Using revPBE in SIESTA, we look for the biaxial strain in the (0001) plane that brings the volume per atom of TaNbIn2Fe4 (R-3m) to 14.986 Å³, within 0.030 Å³. Keep in mind, though, that runs are possible at -1.2, 0, +1.2 and +2.4 % and nowhere in between.

Beginning at +2.4 %, the result is 15.238 Å³. What we have so far is too high. Physics helps here: stretching a crystal usually gives it more volume. Following that, the next setting is 0 %, and it gives 14.759 Å³. The linear estimate from the last two runs is about +1.1 %. We take +1.2 %, as close as we can get, which gives 14.993 Å³. That is close enough, and with three runs made the search is finished.